## Finding a crystal with a given band gap among crystals that contain aluminium

The goal is a band gap of 0.480 eV, within 0.070 eV. The candidates are 11 crystals that contain aluminium. We compute them one by one using LDA in VASP.

We start from what earlier calculations give us. That is the mean nearest-neighbour distance of every candidate, listed below.

<table>
<tr><th>candidate</th><th>structure</th><th>mean nearest-neighbour distance (Å)</th></tr>
<tr><td>Al6CoCu</td><td>P-6m2</td><td>2.415</td></tr>
<tr><td>AlAs</td><td>Pa-3</td><td>2.414</td></tr>
<tr><td>YScAlGaN4</td><td>Pm</td><td>1.956</td></tr>
<tr><td>Al2InBP4</td><td>Pm</td><td>2.188</td></tr>
<tr><td>CaYAl8</td><td>Cmmm</td><td>2.674</td></tr>
<tr><td>AlGaInAs3</td><td>Pmm2</td><td>2.461</td></tr>
<tr><td>AlGa2Ag3O6</td><td>C2/m</td><td>1.957</td></tr>
<tr><td>LaAl2BiO6</td><td>P4_2/mcm</td><td>2.000</td></tr>
<tr><td>HfTi3AlN3</td><td>P-3m1</td><td>2.180</td></tr>
<tr><td>AlInCu2SeS3</td><td>P1</td><td>2.293</td></tr>
<tr><td>Al3Ru3W2</td><td>P-6m2</td><td>2.642</td></tr>
</table>

Here is a rule of thumb for crystals that contain aluminium. When the mean nearest-neighbour distance is larger, the band gap is mostly smaller. Earlier results support this, and we use it to choose. Take CaYAl8 first. It gives 0.000 eV. Below target. We go to AlGaInAs3, with its smaller mean nearest-neighbour distance of 2.461 Å, and get 0.517 eV. This meets 0.480 eV within the tolerance. So the search has found its crystal.